Using MACE-MPA-0 in MACE, we search for the biaxial strain in the (001) plane that brings the mean nearest-neighbour distance of Al3GaIn2N6 (Cm) to 1.933 Å, accepting any result within 0.001 Å. Only the settings -3.6, -2.4, -1.2 and 0 % are available for runs.

A first run at 0 % yields 1.950 Å. Our current value was too high. Physics helps here: stretching a crystal usually moves its atoms apart. That fixes the side of the next setting, -2.4 %, and the run there gave 1.932 Å. That meets the target of 1.933 Å within the tolerance, which ends the search after two runs.